### Selecting one of the crystals of the CsCl type by its transverse speed of sound

Target: a transverse speed of sound of 2.756 km/s, within 0.080 km/s, among 11 crystals of the CsCl type. Method: revPBE in SIESTA, one candidate per run.

Known values of the mean atomic mass for the candidates are as follows.

```
candidate	mean atomic mass (u)
LaHg	169.75
GaRu	85.40
AlRu	64.03
FeMo	75.90
RuSi	64.58
YZn	77.14
HfRu	139.78
MoSb	108.86
LiHg	103.77
AlNi	42.84
TiRu	74.47
```

For crystals of the CsCl type, earlier results suggest that the mean atomic mass and the transverse speed of sound mostly move in opposite directions. Candidates with a higher mean atomic mass are therefore expected to have a lower transverse speed of sound.

The first run is for RuSi and gives 3.448 km/s. The result lies above the target, which points to a higher mean atomic mass. The next candidate is MoSb, with 108.86 u, and it gives 2.845 km/s. Since the value is too high, the next crystal should have a higher mean atomic mass. The choice is HfRu, at 139.78 u, and it yields 2.697 km/s. This value satisfies the tolerance, and the search among the crystals stops with this one.